The strain along [0001] under uniaxial stress at which the band gap of InAlN2 (P3m1) reaches 0.901 eV, within 0.020 eV, is determined from LDA calculations performed with CP2K. Prior to these calculations, all structures were relaxed with PBEsol. Runs could be performed at -3, -1.5, 0, +1.5 and +3 % only.

At -1.5 %, a value of 0.819 eV is obtained.

As this value lies below the target and the direction of change is not yet known, a second run is performed at +1.5 %, giving 0.603 eV.

Linear estimation based on the last two runs gives a setting of about -2.6 %. The run at -3 %, the closest available, results in 0.905 eV.

The tolerance is therefore satisfied, and the search was completed after three runs.